# Finding the pressure that gives WSnO5 (Pmn2_1) the minimum direct gap we want

For WSnO5 (Pmn2_1), we look for the pressure that brings the minimum direct gap to 1.162 eV, within 0.009 eV. Each run uses PBE in SIESTA 5.4.2. The runs are limited to 0, 3, 6 and 9 GPa, and nothing in between.

At 0 GPa, our first calculation gives 1.344 eV. Starting at an end of the range, we get a value that is too high. That leaves one direction to search in. 6 GPa comes next and gives 1.206 eV. If we draw a straight line through the last two points, it reaches the target near 7.9 GPa. We run the closest available setting, 9 GPa, and get 1.157 eV. We are within the tolerance now, so we can stop. In total it takes three runs.